Which of these 9 crystals of space group Pmm2 has a minimum direct gap of 0.39 eV, to within 0.08 eV? We find out by calculating candidates one after another with LDA in CP2K 2026.2. Structural relaxation was done separately and earlier, with PBE+D3(BJ). We already have the mean atomic mass for all candidates, as shown in the table.

| candidate | mean atomic mass (u) |
|---|---|
| AlB3N4 | 14.4 |
| CdSnO2 | 65.8 |
| B2PN | 16.7 |
| AlB7N8 | 13.4 |
| B4PN3 | 14.5 |
| Al3InB4N8 | 21.9 |
| ZnSn3O4 | 60.7 |
| MgSnO2 | 43.8 |
| Al3GaB4N8 | 19.1 |

Earlier work on crystals of space group Pmm2 gives a useful rule of thumb: higher mean atomic mass, mostly smaller minimum direct gap. That is what steers the next pick.

For the first candidate, ZnSn3O4, the minimum direct gap is 1.76 eV. The result is above target, so a higher mean atomic mass is called for. CdSnO2 has 65.8 u and comes out at 0.34 eV. This one is within tolerance: CdSnO2 comes out at 0.34 eV against a target of 0.39 eV, found in two runs.